### Tuning the maximum atomic spin moment of YAl8Fe4 (I4/mmm) through the biaxial strain in the (001) plane

At which biaxial strain in the (001) plane does the maximum atomic spin moment of YAl8Fe4 (I4/mmm) reach 1.320 μB, within 0.008 μB? We answer this with PBEsol calculations in GPAW. The calculations are limited to a fixed set of settings, namely -1.6, -0.8, 0, +0.8 and +1.6 %.

The first run, at -1.6 %, gives 1.275 μB. Next came 0 %, which gave 1.357 μB. It was chosen because the first run, made at the outermost setting, had produced a value that was too low, leaving only the settings on one side. A linear estimate from the last two results puts the target near -0.72 %. We therefore run at -0.8 %, the closest available setting, and obtain 1.318 μB. This meets the tolerance, and the search ends here, having taken three runs in total.